# Setting the band gap of HgH4C3I2N (P-1) by pressure

At what pressure does the band gap of HgH4C3I2N (P-1) reach 1.506 eV, within 0.050 eV? We answer this with r2SCAN+D3(BJ) calculations in VASP 6.6.1. We can carry out calculations at 0, 2, 4 and 8 GPa, and at no other settings.

We started at 0 GPa, which gives 2.498 eV. Starting from an extreme setting gave a value above the target. That leaves only the settings on one side, and 4 GPa comes next, at 1.855 eV. A straight line through the last two runs reaches the target at about 6.2 GPa. The nearest available setting is 8 GPa, which gives 1.520 eV. That meets the tolerance, and the search finishes after three runs.